Here we search for the strain along [001] under uniaxial stress that brings the density of Co3PtSi2Ge2 (Pm) to 9.244 g/cm³, to within 0.005 g/cm³. Each trial is a calculation with PBEsol in VASP 6.6.1. Only -2, -1, 0, +1 and +2 % are available as settings for the runs, and any answer must be chosen from among them.

To get started, we calculate at +2 % and obtain 9.161 g/cm³. With a value that is too low, we can use what physics tells us to pick the next setting. In this case stretching a crystal usually lowers its density, which points toward +1 %, and that setting gives 9.191 g/cm³. If we draw a straight line through the two most recent results, it meets the target near -0.8 %. We therefore run at -1 %, the closest available setting, and get 9.245 g/cm³. The result lies within the tolerance, which means the search is finished. Reaching 9.244 g/cm³ took three runs.